Looking through crystals of four elements for a target maximum zone-centre phonon frequency without LO shift

Finding which of the 14 crystals of four elements has a maximum zone-centre phonon frequency without LO shift of 133.39 cm⁻¹, within 20.00 cm⁻¹, meant calculating the candidates one after the other, which I did with PET-OMat-S in UPET. Each candidate's volume per atom was already available from earlier calculations, and the table below lists them.

```
candidate    structure  volume per atom (Å³)
Al4Co2AgRu      I4/mmm                 13.17
Sr2HfMnO6         I4/m                 12.60
AgIrWMo           Pmm2                 15.61
ZrPt4MoSi6          Pm                 15.68
Mg2GeSnN4           Pc                 13.20
ScAl2RuO6           R3                 10.04
Nb4WCN4           P3m1                 11.08
ScAlCdAg         F-43m                 19.24
Ta3Co3RuGe          R3                 14.67
ScAl2In2N5         R3m                 13.56
HgSn2Te2Se        P3m1                 29.84
Fe4Ni2PdPt        Pmm2                 12.61
CoPd3Si2Ge2         Pm                 14.98
Ti2NbAl3Co2       Pmm2                 14.63
```

Since earlier results for crystals of four elements show that a larger volume per atom mostly comes with a lower maximum zone-centre phonon frequency without LO shift, I let this guide the choice.

My first choice was ScAlCdAg, and its maximum zone-centre phonon frequency without LO shift turned out to be 242.40 cm⁻¹. To bring the value down, the next candidate needed a larger volume per atom, so I took HgSn2Te2Se (29.84 Å³), which gave 120.29 cm⁻¹. That matches 133.39 cm⁻¹, so this crystal is the one the search was after.